## Finding the strain along [100] under uniaxial stress at which TiMo5 (P4/mmm) reaches a target volume per atom

This workflow looks for the strain along [100] under uniaxial stress that brings the volume per atom of TiMo5 (P4/mmm) to 15.68 Å³, allowing a deviation of 0.01 Å³, and answers the question with PBE calculations in VASP. Calculations are limited to a fixed set of settings, namely -2, -1, 0, +1 and +2 %.

Starting at −1 %, the workflow obtains 15.74 Å³. The value obtained so far is too high. Because stretching a crystal usually gives it more volume, the search moves to −2 %, which gives 15.67 Å³. The result is within the tolerance, so the workflow accepts it and stops the search. Interpolation between the runs gives about −1.86 % as the setting for exactly 15.68 Å³.